## Locating the biaxial strain in the (001) plane at which Y2O3 (Ia-3) attains a given band gap

For Y2O3 (Ia-3), the question is which biaxial strain in the (001) plane brings the band gap to 4.15 eV, within 0.01 eV. This is answered by calculations with PBEsol in VASP 6.6.1. Runs are limited to -1.2, 0, +1.2 and +2.4 %, and no intermediate settings are available.

The initial calculation at 0 % yields 4.11 eV.

This is too low, and a single run does not show which way to go, so a second run is made at +1.2 %. It gives 4.03 eV.

The last step went the wrong way, so the next run is at -1.2 %, on the other side. It gives 4.14 eV.

The deviation from the target is now within the tolerance. In all, three runs were made.